The question addressed is at which biaxial strain in the (001) plane the volume per atom of Ni2PdPtSi4 (Pm) reaches 13.55 Å³, within 0.02 Å³. This is answered by PBE calculations in VASP. Runs are possible at -1.2, 0, +1.2 and +2.4 % and at no other settings.

A first run was made at +1.2 %, giving 13.86 Å³. With the value so far being too high, the search is moved towards 0 %, because stretching a crystal usually gives it more volume. This run gives 13.70 Å³. The linear estimate based on the last two runs is about -1.1 %. Since -1.2 % is the nearest available setting, it was chosen, giving 13.54 Å³. As the target is reached within the tolerance, the search is stopped. Three runs were made in all.